# Target mean nearest-neighbour distance for LiPN2 (I-42d): scan of strain along [100] under uniaxial stress

At which strain along [100] under uniaxial stress does the mean nearest-neighbour distance of LiPN2 (I-42d) reach 1.760 Å within 0.001 Å? Determined by calculations with PBEsol in VASP. The available settings are limited to -1, 0, +1 and +2 %.

Starting at 0 %, the result is 1.753 Å. Current value: too low. Because stretching a crystal usually moves its atoms apart, the search moves to +1 % and obtains 1.756 Å.

A straight line through the last two runs reaches the target at about +2.3 %. The nearest available setting, +2 %, gives 1.760 Å. That matches 1.760 Å within tolerance, and the search stops here, after three runs.

The runs described above, in order:

```
strain (%)  mean nearest-neighbour distance (Å)
0                                         1.753
1                                         1.756
2                                         1.760
```